# Which of the crystals that contain arsenic comes closest to a target minimum direct gap

The question is which of 17 crystals that contain arsenic has a minimum direct gap of 4.8 eV, within 0.1 eV. The minimum direct gap is calculated with HSE06@PBE in GPAW 26.7.0, one candidate at a time. For the structures themselves, a prior relaxation with PBE was used. The mean atomic mass is already known for every candidate, as listed below.

| candidate | mean atomic mass (u) |
|---|---|
| Ga3As2P (Cm) | 65 |
| Al5As4P (Imm2) | 47 |
| Al3Ga2As3P2 (Imm2) | 51 |
| CsNaGeAs2 (Ima2) | 76 |
| Hf2As2S (P-3m1) | 108 |
| AlGaBAs3 (P3m1) | 55 |
| Ga5InAsP5 (P3m1) | 58 |
| AlGa3SbAs3 (Cm) | 73 |
| CaZnAsI (Pmm2) | 77 |
| KAg2AsO4 (I-42m) | 49 |
| PbAs2S4 (Pnma) | 69 |
| GaAlAs2 (P-4m2) | 62 |
| Al3In3AsP5 (Pmm2) | 55 |
| AlBSbAs (R3m) | 59 |
| SiAs2O7 (P6_3/m) | 29 |
| Al6SbAs4P (Cm) | 51 |
| BiAsO4 (I4_1/a) | 58 |

For crystals that contain arsenic, earlier results suggest that a higher mean atomic mass usually comes with a smaller minimum direct gap, so the choice follows that trend.

A first run on CsNaGeAs2 yields 1.5 eV. Too low. Moving to a lower mean atomic mass, the next candidate is SiAs2O7 at 29 u, giving 4.8 eV. Close enough: this is the crystal that was wanted.